# Searching crystals of space group C2/c for a target band gap

Which of 16 crystals of space group C2/c has a band gap of 0.88 eV, within 0.20 eV? The band gap is calculated for one candidate at a time. The calculations use PBE in CP2K. Before these calculations, the structures were relaxed. The method for that step was PBEsol.

The table below shows the known mean atomic mass of each candidate.

```json
[
  {"candidate": "Y2GeO5", "mean atomic mass (u)": 41},
  {"candidate": "NiPt3", "mean atomic mass (u)": 161},
  {"candidate": "SrTe2C2N2", "mean atomic mass (u)": 56},
  {"candidate": "KFeTe2", "mean atomic mass (u)": 88},
  {"candidate": "KCoSe2", "mean atomic mass (u)": 64},
  {"candidate": "LiVO3", "mean atomic mass (u)": 21},
  {"candidate": "Cu2GeO2", "mean atomic mass (u)": 46},
  {"candidate": "LuTaO4", "mean atomic mass (u)": 70},
  {"candidate": "NaAlSi2O6", "mean atomic mass (u)": 20},
  {"candidate": "TaAlO4", "mean atomic mass (u)": 45},
  {"candidate": "Ta2VC3", "mean atomic mass (u)": 75},
  {"candidate": "KNaTiO3", "mean atomic mass (u)": 26},
  {"candidate": "Sr2TeO5", "mean atomic mass (u)": 48},
  {"candidate": "PdP2", "mean atomic mass (u)": 56},
  {"candidate": "ZnCdSi2O6", "mean atomic mass (u)": 33},
  {"candidate": "Ca2VN3", "mean atomic mass (u)": 29}
]
```

Earlier results cover crystals of space group C2/c. In them, the band gap is mostly smaller where the mean atomic mass is higher. This helps decide which candidate to try.

1. The first calculation is for NiPt3. It gives a band gap of 0.00 eV.
2. The value is too low. The next crystal, KFeTe2, has a lower mean atomic mass: 88 u. It gives 0.24 eV.
3. Too low. The next candidate needs a lower mean atomic mass. That is Ta2VC3, at 75 u. Its result is 0.00 eV.
4. This step went the wrong way. Ta2VC3 was chosen for its mean atomic mass, but the result moved away. The mean atomic mass alone does not decide. The search continues. We need a higher value, so we choose PdP2, with a lower mean atomic mass of 56 u. Its result is 0.21 eV.
5. The value falls short. So the search moves to a lower mean atomic mass. Next is Y2GeO5, with 41 u. It yields 4.31 eV.
6. This lies above the target. A higher mean atomic mass should help. Cu2GeO2 is taken next, with a mean atomic mass of 46 u. The result is 0.89 eV.

The value lies within the tolerance. The crystal we wanted has been found.